This part asks at which strain along [0001] under uniaxial stress the uniaxial stress of K4SeS (R-3m) comes to 0.199 GPa, with a tolerance of 0.040 GPa. To answer this, calculations were run with r2SCAN+D4 in VASP. No settings other than -1.6, -0.8, +0.8 and +1.6 % can be used in the calculations.

The search starts at -0.8 %, where the result is -0.177 GPa. The current result is too low. From physics it is known that more stretching needs more tensile stress. Following this, the next run used +0.8 % and gave 0.185 GPa. This meets the target of 0.199 GPa within the tolerance, and the search ends.